# Maximum zone-centre phonon frequency without LO shift as a selection criterion for crystals that contain indium

Among 11 crystals that contain indium, which one has a maximum zone-centre phonon frequency without LO shift of 89.19 cm⁻¹, to within 20.00 cm⁻¹? Candidates are calculated one after the other with MACE-MPA-0 in MACE.

Each candidate is listed below together with its mean atomic mass, which is already known.

| candidate | mean atomic mass (u) |
|---|---|
| Sc6ZnInC2 (P4/mmm) | 47 |
| In4BAsP4 (Imm2) | 67 |
| MgIn2SbP (P6_3mc) | 81 |
| AlIn2AsN4 (I-4) | 48 |
| Al2Ga3InN6 (Cm) | 38 |
| InAu (P4/mmm) | 156 |
| Mg2InAgS4 (I-42m) | 50 |
| InAgAsCl (R3m) | 83 |
| In2Ag8AuSb (Amm2) | 118 |
| In3Cu4Sn (Pmm2) | 90 |
| Ga3InB (Pm-3m) | 67 |

In earlier results for crystals that contain indium, those with a higher mean atomic mass have mostly shown a lower maximum zone-centre phonon frequency without LO shift. The search makes use of this relation when selecting candidates.

Starting with In4BAsP4, the result obtained is 423.91 cm⁻¹. The target has been exceeded, which calls for a higher mean atomic mass. The next candidate is In2Ag8AuSb, with 118 u, and the result is 131.76 cm⁻¹. As the result is too high, a candidate with a higher mean atomic mass is taken next. For InAu (156 u), the calculation gives 83.11 cm⁻¹. This is the crystal that was sought, and the search concludes here.